## Finding the pressure that gives GaCuO2 (R-3m) the wanted lattice parameter a

We looked for the pressure at which the lattice parameter a of GaCuO2 (R-3m) comes to 2.929 Å, give or take 0.006 Å. All runs were done with LDA in GPAW. We only have calculations at 0, 5, 10, 15 and 20 GPa, so those are the settings to choose from.

Starting at 0 GPa, we get 2.960 Å. So far the result is too high. We know that pressure usually shortens the lattice parameters, so the search moves to 10 GPa. That run gives 2.895 Å.

From the last two runs, a linear estimate gives roughly 4.8 GPa. The next run is at 5 GPa, the nearest available, and gives 2.926 Å. This is close enough to the target of 2.929 Å, and the search ends after three runs.

All runs mentioned so far are collected below, in the order they were carried out.

```
pressure (GPa),a (Å)
0,2.960
10,2.895
5,2.926
```